The search is for one of 12 films with (110) faces that contain silicon with a work function of 4.927 eV, give or take 0.040 eV. Each candidate is calculated in turn with PBEsol in the unnamed code. The mean nearest-neighbour distance of every candidate is known from previous calculations. Here they are:

```json
[
  {"candidate": "CoRuSi4(110)", "crystal structure": "C2/m", "film": "7.1 Å", "mean nearest-neighbour distance (Å)": 2.2852},
  {"candidate": "HfTiSi2Ge2(110)", "crystal structure": "F222", "film": "4.3 Å", "mean nearest-neighbour distance (Å)": 2.5658},
  {"candidate": "Ni2Ir7Ru5Si14(110)", "crystal structure": "–", "film": "15 Å, Ni at the surface", "mean nearest-neighbour distance (Å)": 2.4459},
  {"candidate": "TiSiGe(110)", "crystal structure": "F222", "film": "4.2 Å", "mean nearest-neighbour distance (Å)": 2.4952},
  {"candidate": "Mn5Al3Co10Si2(110)", "crystal structure": "–", "film": "10 Å, Si at the surface", "mean nearest-neighbour distance (Å)": 2.3821},
  {"candidate": "NiSi2(110)", "crystal structure": "fluorite", "film": "3.8 Å", "mean nearest-neighbour distance (Å)": 2.2906},
  {"candidate": "Fe5Ru2Si7(110)", "crystal structure": "–", "film": "14 Å, Ru at the surface", "mean nearest-neighbour distance (Å)": 2.3489},
  {"candidate": "ThSi2(110)", "crystal structure": "I4_1/amd", "film": "4.3 Å", "mean nearest-neighbour distance (Å)": 2.6185},
  {"candidate": "TiTaAlSi3(110)", "crystal structure": "–", "film": "8 Å, Al at the surface", "mean nearest-neighbour distance (Å)": 2.5267},
  {"candidate": "WMoSi4(110)", "crystal structure": "Imma", "film": "7.8 Å", "mean nearest-neighbour distance (Å)": 2.4625},
  {"candidate": "TiRu2Si(110)", "crystal structure": "Heusler", "film": "6.3 Å", "mean nearest-neighbour distance (Å)": 2.5143},
  {"candidate": "FeSi(110)", "crystal structure": "–", "film": "14 Å, Fe at the surface", "mean nearest-neighbour distance (Å)": 2.3289}
]
```

Earlier results for films with (110) faces that contain silicon offer a useful guide: those with a larger mean nearest-neighbour distance mostly have a smaller work function. ThSi2(110) goes first, and its work function comes out at 3.713 eV. That falls short of the target, which points to a smaller mean nearest-neighbour distance. The choice is FeSi(110), with a mean nearest-neighbour distance of 2.3289 Å, and it comes out at 5.030 eV. A straight line through the last two results puts the target at a mean nearest-neighbour distance of about 2.3515 Å. Of the crystals left, Fe5Ru2Si7(110) comes closest, at 2.3489 Å, and it gives 4.959 eV. That matches the target of 4.927 eV, so this crystal is the one the search was after.